The defect formation energy across aluminium vacancies and the search for a target value

Among 15 aluminium vacancies, which one reaches a defect formation energy of 1.846 eV, within 0.300 eV? We calculate the defect formation energy with PBE in Quantum ESPRESSO 7.5, candidate by candidate.

The following table lists the outward shift of the neighbours of the candidates. All values come from earlier calculations.

| candidate | crystal structure | defect | mean outward shift of neighbours (Å) |
|---|---|---|---|
| KLaAl8 | C2/m | Al vacancy (site 3 of 4), cell of 29 atoms | -0.2 |
| Ti2NbAl5 | Pmm2 | Al vacancy (site 3 of 5), −3% biaxial strain in the (100) plane, cell of 31 atoms | 0.0 |
| SrAl4 | I4/mmm | Al vacancy (4-fold site), cell of 24 atoms | -0.3 |
| GaAlN2 | P3m1 | Al vacancy, cell of 35 atoms | 0.2 |
| Ga3AlN4 | P-43m | Al vacancy, cell of 31 atoms | 0.2 |
| Al6C3N2 | R-3m | Al vacancy (next to 1 C and 3 N), cell of 32 atoms | 0.1 |
| AlIn3O6 | R3 | Al vacancy, cell of 39 atoms | 0.2 |
| Al3Ni2 | P-3m1 | Al vacancy (11-fold site), cell of 29 atoms | 0.0 |
| Ti2AlN | P6_3/mmc | Al vacancy, cell of 31 atoms | 0.0 |
| BaAlGe | P-6m2 | Al vacancy, cell of 23 atoms | -0.1 |
| La2CrAlO6 | R-3 | Al vacancy, cell of 39 atoms | 0.2 |
| Al3Ga2InN6 | P3m1 | Al vacancy (site 2 of 3), cell of 35 atoms | 0.4 |
| NbAlRu2 | Heusler | Al vacancy, cell of 31 atoms | 0.0 |
| V3Al | Pm-3n | Al vacancy, cell of 31 atoms | 0.0 |
| Ti4AlGeC2 | P-6m2 | Al vacancy, −1.2% biaxial strain in the (0001) plane, cell of 31 atoms | 0.0 |

Earlier results for aluminium vacancies show a trend. Those with a larger outward shift of the neighbours mostly have a higher defect formation energy. We use this to guide the choice.

We calculate the Al vacancy in KLaAl8 first. Its defect formation energy is 0.843 eV. The last result is too low. So the next candidate has a larger outward shift of the neighbours: the Al vacancy in BaAlGe, at -0.1 Å. It gives 0.949 eV. Below the target, so we move to a larger outward shift of the neighbours. The Al vacancy in Ti2NbAl5 (0.0 Å) yields 1.590 eV. The target was 1.846 eV. This crystal meets it, so the search stops here.